Sought is a crystal among 9 crystals that contain silver whose Debye temperature lies within 5.00 K of 131.83 K. Calculations use PET-OMAD-S in UPET, one candidate after another. For each candidate, earlier calculations provide the volume per atom:

<table>
<tr><th>candidate</th><th>volume per atom (Å³)</th></tr>
<tr><td>Nb2Ag (Fmmm)</td><td>17.16</td></tr>
<tr><td>LiAlAg2 (Heusler)</td><td>15.17</td></tr>
<tr><td>NaAgTe (P4/nmm)</td><td>24.90</td></tr>
<tr><td>Zn7Ag (P-6m2)</td><td>14.14</td></tr>
<tr><td>HfAgSn (P-62m)</td><td>20.11</td></tr>
<tr><td>Al2CuAgS4 (I-4)</td><td>19.32</td></tr>
<tr><td>AgAu2PdSn16 (P2)</td><td>24.49</td></tr>
<tr><td>Mg4Ag3PdSb4 (P-43m)</td><td>22.00</td></tr>
<tr><td>Sc2CuAgS4 (I-42m)</td><td>21.58</td></tr>
</table>

To choose the next candidate, use the trend seen earlier for crystals that contain silver: those with a larger volume per atom mostly have a lower Debye temperature. Candidate one, Al2CuAgS4, has a Debye temperature of 317.43 K. The result lies above the target, so AgAu2PdSn16, whose volume per atom is larger at 24.49 Å³, is tried. It gives 129.90 K. This is the crystal that was looked for, so the search ends here.